A volume per atom of 15.908 Å³, within 0.040 Å³, was sought for Ti2NbGe6 (C222) by varying the biaxial strain in the (010) plane. All runs were performed with r2SCAN in VASP 6.6.1. Runs are restricted to the settings -3, -2, -1 and 0 %.

At -2 %, the first calculation yielded 15.400 Å³. Because stretching a crystal usually gives it more volume, a value that is too low indicates on which side the next setting should lie. Accordingly, -1 % was tried, with a result of 15.645 Å³. A linear estimate from the last two runs places the target near +0.1 %. The run was made at 0 %, the closest setting available, and gave 15.892 Å³. As this falls within the tolerance, no further settings were examined.